Screening films with (100) faces that contain silicon by work function: a guide for beginners

Our question is which of 12 films with (100) faces that contain silicon has a work function of 3.88 eV, allowing a tolerance of 0.03 eV. We calculate the work function with r2SCAN in VASP, one candidate after another.

The table below lists the mean nearest-neighbour distance of all candidates, taken from calculations done earlier.

```
candidate        crystal structure    film  mean nearest-neighbour distance (Å)
TiNbSi2Ge2(100)                 C2   6.4 Å                                2.569
Hf3Si2(100)                 P4/mbm  14.0 Å                                2.607
TiTaSi2Ge2(100)                 C2   6.4 Å                                2.565
HfNi2Si2(100)               I4/mmm   3.7 Å                                2.308
ZrTiSi2Ge2(100)                 C2   6.6 Å                                2.592
PdPtSiGe(100)               Pmn2_1   5.4 Å                                2.408
LaRhSi3(100)                  I4mm   8.5 Å                                2.526
Si3GeC2(100)                 I-4m2   4.9 Å                                1.948
Si7C(100)                     C2/m  11.2 Å                                2.093
TiCoSiGe(100)               Pmn2_1   7.6 Å                                2.369
Hf2SiC(100)                   Imm2   4.6 Å                                2.173
ZrCuSiAs(100)               P4/nmm   3.6 Å                                2.471
```

To choose among the candidates, we rely on earlier results for films with (100) faces that contain silicon. In those, a larger mean nearest-neighbour distance has mostly been accompanied by a smaller work function. A first calculation for Si3GeC2(100) gives 5.08 eV. Since the result is too high, the next candidate should have a larger mean nearest-neighbour distance. Hf3Si2(100), at 2.607 Å, gives 3.87 eV. So this is the crystal we were looking for, with a result close enough to 3.88 eV. The search took two runs.